Screening films that contain aluminium for a chosen minimum direct gap

Which of these 13 films that contain aluminium has a minimum direct gap of 4.4 eV? We accept anything within 0.1 eV and check candidates one by one with PBE calculations in Quantum ESPRESSO. From earlier calculations, we already know the mean nearest-neighbour distance of each candidate:

```
candidate	crystal structure	film	mean nearest-neighbour distance (Å)
AlP(10-10)	wurtzite	16.8 Å	2.353
ScAlGaN3(11-20)	P3m1	7.6 Å	2.013
AlIn2AsP2(11-20)	P3m1	10.4 Å	2.477
GaAlN2(100)	Pmn2_1	4.8 Å	1.850
AlInCu2Se4(11-20)	P-3m1	3.9 Å	2.378
AlBiO3(11-20)	R3c	10.8 Å	1.943
AlN(10-10)	wurtzite	8.1 Å	1.832
YAl2InN4(11-20)	P3m1	8.5 Å	1.945
ScAl3N4(010)	Cm	8.1 Å	1.880
TaAlO4(010)	Pbcn	5.7 Å	1.809
LaAlCu2O4(11-20)	–	8 Å, Al at the surface	1.928
AlInSbP(11-20)	P3m1	4.3 Å	2.461
LiAlO2(11-20)	R-3m	8.5 Å	1.890
```

We can use a trend from earlier results: among films that contain aluminium, when the mean nearest-neighbour distance goes up, the minimum direct gap mostly goes down. So when the minimum direct gap should be smaller, we pick a candidate whose mean nearest-neighbour distance is larger.

Our first choice is AlN(10-10), and we get 2.6 eV.

This is below the target. The next crystal is TaAlO4(010), whose mean nearest-neighbour distance of 1.809 Å is smaller. It gives 4.5 eV.

This result is close enough to 4.4 eV, which makes it the crystal we were after.